The question is which biaxial strain in the (001) plane brings the volume per atom of TiSi (Cmmm) to 14.67 Å³, within 0.04 Å³. It is answered with r2SCAN in the unnamed code. Values are available at 0, +1.5, +3 and +4.5 %. Other settings have no entries.

At 0 %, the first run gives 14.39 Å³. So far the result is too low. We know that stretching a crystal usually gives it more volume. This points to +1.5 %, which gives 14.66 Å³. That is within the tolerance. In total the search took two runs.